In this part I wanted to find out which of 13 crystals of the CsCl type has a longitudinal speed of sound of 2.941 km/s, within 0.100 km/s. I calculated the longitudinal speed of sound for one candidate at a time with PET-OMAD-S in UPET 0.3.1. The table below lists the mean atomic mass of each candidate, which was already known.

```
candidate  mean atomic mass (u)
ScAu                        121
BaHg                        169
PdSi                         67
PtSi                        112
GaRu                         85
ZnRh                         84
YCu                          76
FeSi                         42
RbBr                         83
LaAg                        123
RbI                         106
CsCl                         84
ScRu                         73
```

Among crystals of the CsCl type, a higher mean atomic mass mostly goes with a lower longitudinal speed of sound, according to earlier results. This helped me decide which candidate to try. I started with BaHg, which gave 2.357 km/s. The value was too low. I therefore picked LaAg, with a lower mean atomic mass of 123 u, and got 2.962 km/s. I took this crystal as the answer, having made two runs.